To find where the lattice parameter c of Hf2SeS3 (P3m1) comes to 11.317 Å, within 0.040 Å, we vary the pressure and calculate each setting with PBE+D3(BJ) in VASP. We can compute the crystal only at 0, 2, 4 and 8 GPa.

Starting at 8 GPa, we get 10.857 Å. So far the result is too low, and physics points the way: pressure usually shortens the lattice parameters. The search therefore tries 2 GPa and obtains 11.337 Å. That meets the target of 11.317 Å within the tolerance, so no further runs are needed. To reach precisely 11.317 Å, interpolation between the runs suggests a setting of about 2.25 GPa.